# Searching crystals that contain lanthanum for a wanted formation energy

We search 12 crystals that contain lanthanum for one with a formation energy of -0.8821 eV/atom, allowing 0.1000 eV/atom either way. Each candidate is calculated on its own, with PBE in Quantum ESPRESSO. The table below lists the volume per atom for each candidate, taken from earlier calculations.

| candidate | structure | volume per atom (Å³) |
|---|---|---|
| LaRhSi3 | I4mm | 18.15 |
| KLaRu2O6 | P4/mmm | 12.40 |
| La3ScIn2 | P-3m1 | 30.92 |
| LaFeSO2 | P4/mmm | 14.49 |
| La4HfTi3O14 | R-3m | 13.44 |
| KLaZr2O6 | P4/mmm | 14.34 |
| NaLaBi | I4/mmm | 36.63 |
| LaTiNO2 | Pmma | 12.46 |
| LaAgAu | P-6m2 | 24.88 |
| LaAlO3 | P3m1 | 13.78 |
| LaGa6 | Pm-3m | 29.67 |
| CaLaGaO4 | I4mm | 13.06 |

Earlier results tell us something useful about crystals that contain lanthanum: when the volume per atom is larger, the formation energy is mostly higher as well. This guides which candidate we pick.

1. We start with KLaZr2O6. Its formation energy comes out as -3.1919 eV/atom.
2. Since the result is too low, the next candidate should have a larger volume per atom. We take La3ScIn2 (30.92 Å³) and get -0.3311 eV/atom.
3. A straight line through the last two results puts the target at a volume per atom of about 27.73 Å³. Of the crystals left, LaGa6 comes nearest, with 29.67 Å³, and it gives 0.2459 eV/atom.
4. LaGa6 moved us away from the target, which the rule of thumb did not predict. This shows that the volume per atom is only part of the story. We continue the search. Since the result is too high, the next candidate should have a smaller volume per atom. We take LaAgAu (24.88 Å³) and get -0.5778 eV/atom.
5. To bring the value down, we go to a crystal with a smaller volume per atom: LaRhSi3, at 18.15 Å³. This gives -0.8381 eV/atom.

So the answer is LaRhSi3, with a value of -0.8381 eV/atom. That took five runs in all.